The question is which of 13 films with (110) faces that contain chlorine has an electron affinity of 4.29 eV, to within 0.10 eV. Candidates are calculated one after the other with r2SCAN in GPAW. Previous calculations have determined the band gap of all candidates. The table gives these results.

| candidate | crystal structure | film | band gap (eV) |
|---|---|---|---|
| Li3ICl2(110) | I4/mmm | 5.5 Å | 5.823 |
| Rb2ICl(110) | P4/mmm | 14.6 Å | 4.209 |
| Rb2KCl3(110) | – | 8 Å, Rb at the surface | 4.968 |
| Cs2SnCl6(110) | Fm-3m | 14.6 Å | 3.176 |
| CsCl(110) | CsCl type | 14.1 Å | 5.168 |
| LiCl(110) | rock salt | 19.7 Å | 5.931 |
| CaBrCl(110) | P2/m | 14.2 Å | 5.141 |
| Cs2NaInCl6(110) | Fm-3m | 11.1 Å | 3.556 |
| CuCl(110) | zinc blende | 9.4 Å | 1.448 |
| Na3BrCl2(110) | I4/mmm | 8.6 Å | 5.545 |
| SrCaPCl(110) | P4/mmm | 9.1 Å | 1.184 |
| KCl(110) | rock salt | 11.0 Å | 5.119 |
| CsTlICl(110) | P4mm | 13.7 Å | 3.412 |

For films with (110) faces that contain chlorine, the electron affinity has mostly decreased as the band gap increased in earlier results. The choice of the next candidate follows this pattern.

The first candidate is CaBrCl(110). Its electron affinity comes out as 2.08 eV.

The target lies above this value. The next crystal should have a smaller band gap, and Cs2SnCl6(110), at 3.176 eV, is chosen. Its result is 4.31 eV.

It meets the target of 4.29 eV within the tolerance. The search ends after two runs.